## Selection of crystals of space group Cm that contain sulfur by effective electron mass

The target is an effective electron mass of 0.193 mₑ, with a tolerance of 0.030 mₑ. The candidates are 14 crystals of space group Cm that contain sulfur. The effective electron mass comes from PBE calculations in VASP 6.6.1, one crystal at a time. For each candidate, the minimum direct gap is known from earlier calculations. The values follow.

| candidate | minimum direct gap (eV) |
|---|---|
| Zn2Cd2HgS5 | 0.87 |
| Zn3CdSeS3 | 1.44 |
| Zn5Se2S3 | 1.54 |
| Na2P2Te3S3 | 1.18 |
| ZnCd5Se5S | 0.59 |
| Ge3TeSeS | 0.61 |
| RbNaAu6S4 | 1.14 |
| Cd2Pb8Te5S5 | 0.97 |
| Mg7HgSe2S6 | 1.86 |
| Cd3TeSeS | 0.42 |
| ScInS3 | 1.11 |
| Na2Bi2TeS3 | 1.26 |
| CsRbAu6S4 | 1.53 |
| Li4SiGeS6 | 2.48 |

Among crystals of space group Cm that contain sulfur, those with a larger minimum direct gap mostly have a larger effective electron mass. The search uses this as a guide. First candidate: Na2P2Te3S3, with an effective electron mass of 1.100 mₑ. The result is above the target. The next candidate should have a smaller minimum direct gap. ZnCd5Se5S, at 0.59 eV, gives 0.065 mₑ. By a straight line through the last two results, the target lies at a minimum direct gap of about 0.66 eV. Among those not yet calculated, Ge3TeSeS is closest, with 0.61 eV. Its result is 0.201 mₑ. This crystal is the one sought. The search ends.